The objective is a band gap of 3.898 eV for MgO (rock salt), to within 0.010 eV, by adjusting the thickness of a film with (001) faces. Each run is an LDA calculation in SIESTA. Only the following settings can be evaluated: 6.3, 8.4, 10.5 and 12.6 Å.

The search begins at 12.6 Å, which gives 4.100 eV.

The opening run was placed at the end of the range and returned a value above the target. This leaves candidate settings on one side only. The run at 8.4 Å follows and yields 4.014 eV.

As the last step was in the right direction but too small, the setting is advanced to 6.3 Å. The result is 3.904 eV.

This satisfies the tolerance, and the search is concluded.